# Which biaxial strain in the (11-20) plane gives the wanted mean nearest-neighbour distance for SiC (P3m1)

I want the biaxial strain in the (11-20) plane at which the mean nearest-neighbour distance of SiC (P3m1) reaches 1.9006 Å, within 0.0020 Å. I calculate it with BEEF-vdW in VASP. My choice is limited to -1.5, 0, +1.5 and +3 %.

I start at +3 %. It gives 1.9102 Å. Current result: too high. Because stretching a crystal usually moves its atoms apart, the next setting is +1.5 %. It gives 1.9012 Å. This is close enough to 1.9006 Å. The search ends after two runs.